For Ti3Co4Ag (C2/m), the question is which share of Ti replaced by Nb brings the maximum instantaneous d-shell moment to 1.750 μB, within 0.001 μB. Runs with PBEsol+DMFT in w2dynamics 1.1.5 on the bands of Quantum ESPRESSO 7.5 settle it. The crystal structures had been relaxed beforehand with another method, PBEsol. The calculations assume a paramagnet at 600 K. We are restricted to the settings 0, 33.3, 66.7 and 100 %, since these are the only ones for which calculations can be run.

The search starts at 33.3 %, where the calculation gives 1.746 μB.

That lies below the target, but from one point we cannot yet tell the direction. A second run at 0 % gives 1.618 μB.

Turning round after a step in the wrong direction, we try 66.7 % and find 1.749 μB.

That is within the tolerance, and the search stops here.